# Identification of a crystal with a prescribed band gap on the k-point mesh among crystals of space group Cmc2_1

Which of 11 crystals of space group Cmc2_1 has a band gap on the k-point mesh of 1.26 eV, to within 0.06 eV, is determined by calculating one candidate after another with PBE+U in VASP. Gaps under 0.1 eV are given as zero.

Earlier calculations provide the formation energy of every candidate, as summarised in the table below.

| candidate | formation energy (eV/atom) |
|---|---|
| Lu3NiO6 | -3.278 |
| Gd4Zn5Ge6 | -0.541 |
| ScVCd2O6 | -2.369 |
| CaSmCoO4 | -2.784 |
| BaYCo4O7 | -2.120 |
| SrMn4InO7 | -2.071 |
| Mn3Ag2SnO8 | -1.537 |
| Nb2CdNi2O9 | -1.976 |
| Sc3NiO6 | -3.105 |
| Eu2CdAs2 | -0.962 |
| Ba2GdInSe5 | -1.903 |

In earlier results for crystals of space group Cmc2_1, the formation energy and the band gap on the k-point mesh mostly change in opposite directions. This relation, limited to crystals of space group Cmc2_1, served as a guide in the search.

The calculation for SrMn4InO7, chosen as the first candidate, gives 0.00 eV. As the value falls short of the target, a candidate with a lower formation energy is chosen, namely Lu3NiO6 (-3.278 eV/atom), which yields 1.54 eV. The straight line through the latest two results reaches the target near a formation energy of -3.059 eV/atom. Sc3NiO6, whose formation energy of -3.105 eV/atom is the closest of the remaining candidates, is calculated next and gives 1.47 eV. From a linear estimate, a formation energy of about -2.586 eV/atom is expected to give the target. The calculation is therefore performed for CaSmCoO4 (-2.784 eV/atom), the closest remaining candidate, giving 1.24 eV. This crystal is thus the one sought, and no further candidates were calculated. In total, four runs were made.